Finding the biaxial strain in the (0001) plane that gives Fe3CoNiPt (P3m1) the wanted volume per atom

So here's the problem: for Fe3CoNiPt (P3m1), what biaxial strain in the (0001) plane gives a volume per atom of 11.063 Å³, to within 0.020 Å³? We'll work it out with LDA calculations in the unnamed plane-wave code. Runs exist for -2.25, -1.5, -0.75 and 0 %. Those are the only settings we can pick from.

Our first setting is 0 %, and it gives 11.303 Å³.

The current value is too high. It is known that stretching a crystal usually gives it more volume. Following that, the next setting is -1.5 %, with a result of 11.062 Å³. Since this is within the tolerance of the target value, there is no need for another run.